## A search over share of Si replaced by Ge for a target volume per atom in Mg2Si (antifluorite)

At which share of Si replaced by Ge does Mg2Si (antifluorite) reach a volume per atom of 21.070 Å³, within 0.020 Å³? We determine this by PBEsol calculations with Quantum ESPRESSO. For this question, only the settings 0, 25, 50, 75 and 100 % are open to us in the runs.

Run 1 is made at 50 %. Result: 21.251 Å³.

This is too high, and one point alone does not tell us which way to move. The second run, at 100 %, gives 21.458 Å³.

Drawing a straight line through the last two results, we expect the target near 6 %. The closest setting we can use is 0 %. It gives 21.072 Å³.

That is close enough to the target, and no further run is needed.